Finding the pressure at which H3C4S3N (P2_1/c) reaches a target band gap

The task is set for H3C4S3N (P2_1/c). At which pressure does its band gap come to 0.584 eV, within 0.020 eV? Calculations with r2SCAN in VASP 6.6.1 are used to answer this. The crystal structures were relaxed beforehand with HSE06+D3. This is a different method. No settings other than 0, 0.5, 1 and 2 GPa can be used for the runs.

The starting point is 0.5 GPa. There, 0.674 eV is found. This is too high. From one run, the direction is not known. So a second run is made at 2 GPa. It gives 0.523 eV. From a linear estimate, the target is expected near 1.39 GPa. So 1 GPa is used, as the closest setting. The result is 0.620 eV. Between 1 GPa and 2 GPa, no further settings are available. The target of 0.584 eV falls between their results, but neither is within the tolerance. The closer value, 0.620 eV, is given by 1 GPa. By a straight line between the two results, the target would be reached at about 1.37 GPa.